We seek the share of N replaced by As for which the volume per atom of GaAlN2 (P3m1) equals 20.3 Å³ within 0.6 Å³. The calculations are done with PBEsol using VASP. Calculations could be carried out at 0, 33.3, 50, 83.3 and 100 % and at no other settings.

We begin at 50 %. The result is 15.7 Å³. This undershoots the target. To learn which way to move, we try 100 %. The result is 22.8 Å³.

The last two runs suggest, on a straight line, a setting of about 82 %. The closest available choice is 83.3 %, which gives 20.1 Å³. The result falls within the tolerance. In total, the search took three runs.